Which of 15 crystals that contain arsenic reaches a band gap of 2.56 eV within 0.10 eV? We answer this by calculating each candidate in turn with SCAN in VASP. A relaxation with r2SCAN precedes these calculations and fixes the structures. We start from the mean atomic mass, which the table gives for each candidate.

```
candidate	structure	mean atomic mass (u)
Rb2KAsF6	Fm-3m	40
Al2In4B2Sb3As5	P1	80
GaIn4As5	Imm2	90
B3SbAs2	Imm2	51
In3SbAs2	Imm2	103
AlIn2AsN4	Pm	48
Ga6SbAs3P2	Cm	69
Al3InAsP3	Pmm2	45
In3SbAsP	Imm2	95
LuAsO3	R-3c	60
CaCuAs	P4/nmm	60
GaIn4Sb3As2	Cm	104
Zn2As2O7	C2/m	36
Ga3In2As4P	R3m	77
TlPd5As	P4/mmm	116
```

Earlier work on crystals that contain arsenic shows the band gap mostly falling as the mean atomic mass rises, so candidates with a higher mean atomic mass are expected to have a smaller band gap.

1. The search starts with Al2In4B2Sb3As5 and yields 0.00 eV.
2. Since the value lies below the target, we choose a lower mean atomic mass and calculate Zn2As2O7 (36 u), which gives 2.55 eV.

This crystal meets 2.56 eV, and the search concludes.